Finding a suitable band gap among crystals that contain aluminium

The question was which of 11 crystals that contain aluminium would reach a band gap of 2.7 eV, to within 0.1 eV. To answer it, the band gap was calculated for one candidate after another with PBEsol+D3(BJ), using GPAW 26.7.0. Before these calculations, all structures had been relaxed with PBEsol.

The following table lists the candidates with their mean atomic mass, which did not need to be calculated.

| candidate | structure | mean atomic mass (u) |
|---|---|---|
| AlGa2In2As5 | Cm | 77.1 |
| Al2GaSb2As | P3m1 | 73.7 |
| LaAlO3 | cubic perovskite | 42.8 |
| AlGa5PN5 | P3m1 | 39.7 |
| AlGa2InO6 | R3 | 37.7 |
| AlGa2In2As5 | C2 | 77.1 |
| Al2O3 | R-3c | 20.4 |
| Al2InSbN4 | Pm | 43.3 |
| Al6SbAsP4 | Cm | 40.2 |
| Al3GaB2As6 | P31m | 51.8 |
| AlGaIn2Sb4 | P3m1 | 101.7 |

Since earlier results for crystals that contain aluminium mostly paired a higher mean atomic mass with a smaller band gap, this was used to decide which candidate to try.

The search began with AlGa2In2As5 (Cm). Its band gap came out as 0.3 eV.

To bring the value up, a candidate with a lower mean atomic mass was needed. The choice was Al2InSbN4, at 43.3 u, and its result was 0.2 eV.

The result for Al2InSbN4 moved away from the target, against the rule of thumb, which showed that the mean atomic mass was not all that mattered. The search continued. To bring the value up, a candidate with a lower mean atomic mass was needed. The choice was Al2O3, at 20.4 u, and its result was 6.0 eV.

A linear estimate from the last two results placed the target at a mean atomic mass of about 33.4 u. The nearest candidate left was AlGa2InO6 (37.7 u), which gave 2.7 eV.

This identified the crystal that had been sought, so no more candidates were checked.